The aim is to find the biaxial strain in the (001) plane at which the in-plane stress of TaNb3As2P2 (Cm) reaches -2.94 GPa, within 0.50 GPa. Calculations with PET-OMat-S in UPET are used to answer this. The choice is limited to -2, -1, +1 and +2 %, because runs were possible only at these settings.

At +1 %, the first calculation gives 2.64 GPa. Up to this point the value was too high. It is known that more stretching needs more tensile stress, so the search moved to -1 % and obtained -2.60 GPa. This meets the target within the tolerance, which ended the search.